This search determines the strain along [001] under uniaxial stress that brings the minimum direct gap of SiGe5N8 (Pm) to 4.00 eV, within 0.01 eV. Calculations use HSE06@PBE and are performed in GPAW 26.7.0. Prior to these calculations, all structures were relaxed with r2SCAN. Runs are available only at the following settings: -0.75, 0, +0.75 and +1.5 %.

First run: setting 0 %, result 4.04 eV. Since the value exceeds the target and a single point gives no slope, a run at +0.75 % follows. Result: 3.99 eV. The result agrees with the target of 4.00 eV within the tolerance. The search is complete after two runs.